## Finding the biaxial strain in the (001) plane that gives FeCo2Ni (Cmmm) a set mean nearest-neighbour distance

We calculate the mean nearest-neighbour distance of FeCo2Ni (Cmmm) with EAM in LAMMPS 22 Jul 2025 at several values of the biaxial strain in the (001) plane until it equals 2.4833 Å within 0.0020 Å. The available settings are -1.5, -1, -0.5 and 0 %, and no others.

The first run, at 0 %, gives 2.5066 Å. So far the value is too high, and stretching a crystal usually moves its atoms apart. This points to -1 %, giving 2.4841 Å. The result is close enough to 2.4833 Å, so the search is complete after two runs.